## Adjusting the density of SiGeC (P-3m1) by varying the biaxial strain in the (0001) plane

We wish to determine the biaxial strain in the (0001) plane that brings the density of SiGeC (P-3m1) to 4.520 g/cm³, to within 0.010 g/cm³. The calculations are made in VASP 6.6.1 with r2SCAN+rVV10. In the present case, a calculation can be run at -3.6, -2.4, -1.2 and 0 % only.

The first run, at -2.4 %, gives 4.421 g/cm³. Our result is too low, and we use what is known to decide the next step. As stretching a crystal usually lowers its density, the appropriate setting is -3.6 %. With it we obtain 4.521 g/cm³. This lies within the tolerance, and we stop the search at this point.